Band gap of Ge2Sb2Te5 (P-3m1) as a function of biaxial strain in the (0001) plane

Question: at which biaxial strain in the (0001) plane does the band gap of Ge2Sb2Te5 (P-3m1) reach 0.339 eV, within 0.006 eV? We answer this with HSE06@PBE calculations in GPAW. The crystal structures were relaxed beforehand with rev-vdW-DF2. Only the settings -1.6, -0.8, 0 and +0.8 % are available for runs.

At 0 %, the first calculation gives 0.458 eV. Too high so far. We do not yet know which way to move, so we test +0.8 %. This gives 0.459 eV.

That step moved away from the target. Going the other way, we try -0.8 %. This gives 0.455 eV. The last change helped but did not reach the target. We go further, to -1.6 %, and get 0.341 eV. This value is close enough to the target of 0.339 eV. The search took four runs.